## Finding the biaxial strain in the (0001) plane that gives LaLuO3 (P3m1) a chosen mean nearest-neighbour distance

This search asks which biaxial strain in the (0001) plane gives LaLuO3 (P3m1) a mean nearest-neighbour distance of 2.309 Å, with a tolerance of 0.001 Å. The answer comes from a series of calculations with PBEsol in GPAW. Only 0, +1, +2 and +3 % are available as settings for the runs, and any answer must be chosen from among them.

The first run is made at 0 % and gives a value of 2.300 Å.

With a value that is too low, we can use what physics tells us to pick the next setting. In this case stretching a crystal usually moves its atoms apart, which points toward +1 %, and that setting gives 2.303 Å.

A straight line through the last two runs reaches the target at about +3.0 %. The nearest setting available is +3 %, and it gives 2.309 Å.

The result lies within the tolerance, which means the search is finished. Reaching 2.309 Å took three runs.